# Step by step: choosing the share of Al replaced by In for a wanted volume per atom in Al2NiCu (P4/mmm)

In this example we wanted to know at which share of Al replaced by In the volume per atom of Al2NiCu (P4/mmm) reached 14.4 Å³, within 0.2 Å³. We answered this with PBE calculations in SIESTA. We could only run calculations at 0, 25, 50, 75 and 100 %, so we limited the search to these settings.

Our first run was at 100 %. It gave 16.3 Å³.

We had started at one end of the range, and the result there was already too high. Because no setting lay further out on that side, the search could only continue in the other direction. The next run used 75 % and returned 15.5 Å³.

We drew a straight line through the last two results. It crossed the target at about 41 %, so we ran the nearest available setting, 50 %, and got 14.5 Å³.

This was within the tolerance, so the search stopped here.

For reference, every run from the steps above is collected here in the order it was carried out.

\begin{tabular}{lr}
\hline
share replaced (\%) & volume per atom (Å³) \\
\hline
100 & 16.3 \\
75 & 15.5 \\
50 & 14.5 \\
\hline
\end{tabular}